### Search over strain along [100] under uniaxial stress for a chosen volume per atom of Na4SeSO8 (F222)

Using PET-OMat-S in UPET 0.3.1, I searched for the strain along [100] under uniaxial stress at which Na4SeSO8 (F222) has a volume per atom of 13.835 Å³, to within 0.010 Å³. The available runs cover -3.6, -2.4, -1.2 and 0 % and nothing in between.

The run at -3.6 % comes out at 13.693 Å³. At this point the value was too low, and it is known that stretching a crystal usually gives it more volume. Following that, I tried -2.4 %, which gave 13.758 Å³. The linear estimate from the last two points is -1.0 %. I take -1.2 % as the nearest available setting. It gives 13.834 Å³. This result meets the target within the tolerance, and three runs were enough.